To identify which of 12 crystals of space group R-3c has a lattice thermal conductivity at 300 K of 35 W/(m K) within 2 W/(m K), we compute the lattice thermal conductivity at 300 K of individual candidates sequentially with PBEsol in VASP. For each candidate, the Debye temperature has been determined in earlier calculations. These values are collected below.

| candidate | elastic Debye temperature (K) |
|---|---|
| TeO3 | 577 |
| AlF3 | 645 |
| ScBS3 | 439 |
| ScBSe3 | 301 |
| ScBO3 | 746 |
| CaCO3 | 501 |
| ZnCO3 | 557 |
| InBO3 | 550 |
| Al2S3 | 564 |
| LuBO3 | 460 |
| AlBO3 | 1044 |
| Al2Se3 | 360 |

For crystals of space group R-3c, prior data suggest that the Debye temperature and the lattice thermal conductivity at 300 K rise together: a higher Debye temperature mostly coincides with a higher lattice thermal conductivity at 300 K. This relation is used to guide the search.

We begin with ZnCO3, for which the lattice thermal conductivity at 300 K comes out as 5 W/(m K). With the result too low, AlBO3 is selected for its higher Debye temperature (1044 K). Its calculated value is 42 W/(m K). With the result too high, ScBO3 is selected for its lower Debye temperature (746 K). Its calculated value is 15 W/(m K). We report a negative outcome for this search. The available results, together with the rule used to guide it, place the Debye temperature of the wanted crystal between 746 K and 1044 K. No candidate that remains untested falls in this window. Among the crystals evaluated, AlBO3 came closest, with 42 W/(m K).